Which of the crystals of space group C222 reaches a given maximum zone-centre phonon frequency without LO shift

Which of 11 crystals of space group C222 has a maximum zone-centre phonon frequency without LO shift of 756 cm⁻¹, within 20 cm⁻¹? This is answered by calculating the maximum zone-centre phonon frequency without LO shift of one candidate at a time, with PET-OMat-S in UPET. The table below lists the mean nearest-neighbour distance of each candidate, taken from earlier calculations.

```
candidate,mean nearest-neighbour distance (Å)
W2MoSi6,2.57
TaW2Si6,2.56
Mg3Te2Se,2.74
ZrHfTi2Si8,2.60
Zr2CrSi6,2.54
Nb2CrSi6,2.52
HfTi2NbO8,2.00
TaVSi4,2.53
HfNb3O8,2.05
V2Zn5Pt,2.67
In2SbP,2.84
```

Within crystals of space group C222, previous results show an opposite trend between the two properties: as the mean nearest-neighbour distance increases, the maximum zone-centre phonon frequency without LO shift mostly decreases. The next candidate is chosen with this in mind.

The search starts with V2Zn5Pt, whose maximum zone-centre phonon frequency without LO shift turns out to be 242 cm⁻¹. The last result is too low, so a crystal with a smaller mean nearest-neighbour distance is next: HfTi2NbO8, whose mean nearest-neighbour distance is 2.00 Å. It gives 790 cm⁻¹. By a linear estimate from the last two results, the target corresponds to a mean nearest-neighbour distance near 2.04 Å. The closest remaining candidate is HfNb3O8 (2.05 Å), which yields 748 cm⁻¹. This is the crystal that was looked for, found after three runs.